# Matching a required shear modulus among crystals that contain arsenic

Among 11 crystals that contain arsenic, which one reaches a shear modulus of 31.8 GPa within 0.7 GPa? PET-OMAD-S+D3(BJ) calculations in UPET 0.3.1 test one candidate at a time. The formation energy of each candidate is known from earlier calculations and is listed below.

\begin{tabular}{lr}
\hline
candidate & formation energy (eV/atom) \\
\hline
Ga4In4As7P (Pm) & -0.1880 \\
Al4As3P (P-43m) & -0.3931 \\
Al5Ga2In3As10 (Pm) & -0.2572 \\
AlIn4As5 (R3m) & -0.1576 \\
Al3GaAs2P2 (Pm) & -0.3990 \\
In2SbAs (P-4m2) & -0.0414 \\
Ca3Ag3Sb2As (P-62m) & -0.7651 \\
ZnSiAsP (P-4) & -0.1974 \\
AlGa5As4P2 (R3) & -0.3094 \\
As2Te2S (R3m) & -0.0603 \\
Ga4InSb3As2 (I-4m2) & -0.0944 \\
\hline
\end{tabular}

The search is guided by a trend seen in earlier results for crystals that contain arsenic: where the formation energy is higher, the shear modulus is mostly lower.

First comes Ga4InSb3As2. Its shear modulus is 25.3 GPa. To raise the result, a crystal with a lower formation energy is taken: Al5Ga2In3As10 (-0.2572 eV/atom). Its result is 31.3 GPa. Its result meets the target of 31.8 GPa within the tolerance, and the search among the crystals ends.